Share of As replaced by N as a route to a target volume per atom in Ga3In2As5 (C2)

Calculations with PBEsol in the unnamed code serve to find the share of As replaced by N that brings the volume per atom of Ga3In2As5 (C2) to 16.97 Å³, to within 0.60 Å³. Calculations are available only at 0, 40, 60, 80 and 100 %, so the answer must be chosen from these settings.

At 40 %, the starting point, the result is 19.16 Å³.

This is too high, and one run does not show which way to go, so a second run follows at 80 %. It gives 14.74 Å³.

The last two points, joined by a straight line, meet the target at roughly 60 %. The closest available setting is 60 %, with a result of 16.84 Å³.

This agrees with the target of 16.97 Å³ within the tolerance, so the search ends after three runs.